Adjusting strain along [0001] under uniaxial stress to reach a target band gap in InSe (P-6m2)

Target for this search: a band gap of 7.005 eV for InSe (P-6m2), within 0.009 eV, set by choosing the strain along [0001] under uniaxial stress. The runs are done with Hartree-Fock in VASP. As input, the calculations used structures previously relaxed with HSE06+D3. At present, the calculations can be carried out at 0, +0.8, +1.6 and +2.4 % only.

The search begins at 0 %, which gives 6.885 eV. Too low at the extreme setting means the remaining settings are all on one side. The next run uses +1.6 % and returns 7.001 eV. This lies within the tolerance, so the search ends here.